The aim is to find, among 12 films that contain indium, one with a surface energy of 0.49 J/m² ± 0.05 J/m². Candidates are calculated one by one with LDA in SIESTA 5.4.2. For each candidate, the mean nearest-neighbour distance from earlier calculations is shown in the table.

```
candidate,crystal structure,film,mean nearest-neighbour distance (Å)
InNiAg(100),I4mm,9.4 Å,2.53
InP(10-10),wurtzite,10.9 Å,2.50
Sc5InN6(100),C2/m,6.8 Å,2.19
InSb(110),zinc blende,13.7 Å,2.80
GaInTe5(100),I-4,7.9 Å,2.67
NbInO4(001),P2/c,5.1 Å,1.90
In2CO(11-20),P-6m2,5.8 Å,2.17
InCuTe2(110),I-42d,4.4 Å,2.58
InBi(100),P4/nmm,7.3 Å,3.15
InN(110),zinc blende,10.6 Å,2.11
InAg3(111),Cu3Au type,4.8 Å,2.90
GaInBiSb(11-20),R3m,4.5 Å,2.69
```

Earlier results for films that contain indium show that those with a larger mean nearest-neighbour distance mostly have a lower surface energy. This guides the choice.

We start with GaInBiSb(11-20), which gives 0.43 J/m². To bring the value up, a crystal with a smaller mean nearest-neighbour distance is chosen. This is GaInTe5(100) (2.67 Å), which gives 0.36 J/m². This goes against the rule of thumb: GaInTe5(100) moved the value away from the target. So the mean nearest-neighbour distance alone does not decide it. We continue. To bring the value up, a crystal with a smaller mean nearest-neighbour distance is chosen. This is InCuTe2(110) (2.58 Å), which gives 0.46 J/m². This crystal matches the target. No further candidates are needed.